This section searches for the biaxial strain in its plane that gives TlI (single layer) a band gap of 2.538 eV, with a tolerance of 0.010 eV. All runs use PBEsol, as implemented in GPAW 26.7.0. Calculations are available only at 0, +1.5, +3 and +4.5 %.

We start at 0 %, which gives 2.476 eV. With the extreme setting already giving too low a value, only settings in one direction are left to test. Next is +3 %, with a result of 2.634 eV. A straight line through the last two runs reaches the target at about +1.2 %. The nearest available setting is +1.5 %, which gives 2.544 eV. The target value 2.538 eV is reached within the tolerance, which ends the search.